### Screening crystals of space group Im-3m for a target density

Which of 14 crystals of space group Im-3m has a density of 6.8 g/cm³, within 0.2 g/cm³? The density is calculated for one candidate at a time with PBE in GPAW 26.7.0. For each candidate, the table gives the known mean atomic mass.

```
candidate  mean atomic mass (u)
Pt3Si7                     78.2
Al3GaCo4                   48.3
Zr4Co7Ge6                  71.4
CoRu7                      95.8
Mn3Zn4Cu                   61.2
Ti7Nb                      53.5
Sc4Al3Cu                   40.5
Mg4AgAu3                   99.5
NbMo7                      95.6
AlGa3Co4                   59.0
Zn4Cr3Cu                   60.1
AgSe3                      86.2
Fe5Co3                     57.0
NbIn7                     112.1
```

Among crystals of space group Im-3m, a higher mean atomic mass has mostly gone with a higher density in earlier results, and the search uses this as a guide. The search begins with CoRu7, which gives 11.4 g/cm³. The next candidate, Sc4Al3Cu, has a lower mean atomic mass (40.5 u), as the last result was too high. It gives 3.5 g/cm³. The last two results, joined by a straight line, point to a mean atomic mass of about 63.6 u. Taking Mn3Zn4Cu (61.2 u), the closest remaining, gives 7.5 g/cm³. From a linear estimate through the last two results, the target lies near a mean atomic mass of 57.6 u. The closest remaining candidate is Fe5Co3, at 57.0 u, which gives 8.2 g/cm³. Against the rule of thumb, Fe5Co3 moved the result away from the target. Clearly the mean atomic mass is not the only factor, and the search goes on. Since the result is too high, the next candidate has a lower mean atomic mass. Al3GaCo4, with 48.3 u, gives 6.8 g/cm³. Since the result falls within the tolerance of the target, this crystal is the answer and the search ends.